## Searching crystals of two elements for a given estimated Vickers hardness

So we have 9 crystals of two elements to pick from. Target estimated Vickers hardness: 6.1 GPa, tolerance 0.2 GPa. Calculations are MACE-MPA-0 in MACE, one crystal at a time.

Here is what earlier calculations give for the bulk modulus of each candidate.

```
candidate,structure,bulk modulus (GPa)
AlSb,zinc blende,53.6
SnC,zinc blende,134.1
Si13Ge,Cm,85.0
Ge5C3,P-43m,177.7
SiSn,R-3m,54.4
Ge7Sn,Cm,67.0
InSb,zinc blende,40.2
AlP,Pa-3,83.1
GaSb,wurtzite,49.6
```

Earlier results on crystals of two elements tell us something. Bulk moduli and estimated Vickers hardnesses mostly rise together there. A higher bulk modulus points to a higher estimated Vickers hardness. That guides the search.

Start with Si13Ge. It comes out at 7.3 GPa. The value is too high, so we move to a lower bulk modulus. We take Ge7Sn (67.0 GPa) and get 5.6 GPa. Draw a straight line through the last two results. Target at a bulk modulus of about 72.3 GPa. So we take AlP, whose bulk modulus is 83.1 GPa. That gives 6.2 GPa. Good. This is the crystal we wanted.